## Biaxial strain in the (001) plane needed for the target mean nearest-neighbour distance of Nb2CN (Imm2)

At which biaxial strain in the (001) plane does the mean nearest-neighbour distance of Nb2CN (Imm2) come to 2.2405 Å, within 0.0006 Å? We answer this with PBE calculations in Quantum ESPRESSO 7.5. Calculations can be run at 0, +0.5, +1 and +1.5 % and at no other settings.

Starting at +1 % gives 2.2393 Å. It is known that stretching a crystal usually moves its atoms apart. With the value too low, the next setting is +1.5 %, and it gives 2.2423 Å. Neither +1 % nor +1.5 %, adjacent among the available settings, comes within tolerance of the target, although 2.2405 Å lies between their results. The nearer one is +1 % (2.2393 Å). Interpolating linearly, the target would be reached at about +1.20 %.